Picking a crystal with a set maximum zone-centre phonon frequency without LO shift from crystals of three elements

The question is which of 12 crystals of three elements has a maximum zone-centre phonon frequency without LO shift of 143.1 cm⁻¹, within 30.0 cm⁻¹. To answer it, the maximum zone-centre phonon frequency without LO shift is calculated with PBE in VASP 6.6.1, one candidate after the other. Each candidate is listed here with its mean atomic mass, which needs no new calculation.

| candidate | structure | mean atomic mass (u) |
|---|---|---|
| ScPtSb | half-Heusler | 121 |
| CdPb3S4 | R-3m | 108 |
| AlAuN2 | R3m | 63 |
| LaPt2Sn | P4/mmm | 162 |
| Mg4ZnO5 | C2/m | 24 |
| MgSiN2 | R-3m | 20 |
| Zn3TeS2 | I-4m2 | 65 |
| WMoO6 | P4/n | 47 |
| Cr3GaN | Pm-3m | 48 |
| Si3Pb2C5 | C2 | 56 |
| Cs2RbCl3 | I4/mmm | 76 |
| CoPtSi | half-Heusler | 94 |

Earlier results indicate that, for crystals of three elements, the maximum zone-centre phonon frequency without LO shift is mostly lower where the mean atomic mass is higher. The choice of candidates follows this pattern. Calculating Si3Pb2C5 first gives a maximum zone-centre phonon frequency without LO shift of 793.9 cm⁻¹. To bring the value down, the search moves to a higher mean atomic mass. With 162 u, LaPt2Sn is chosen, and it gives 134.8 cm⁻¹. This crystal is the one that was looked for, and the search ends here.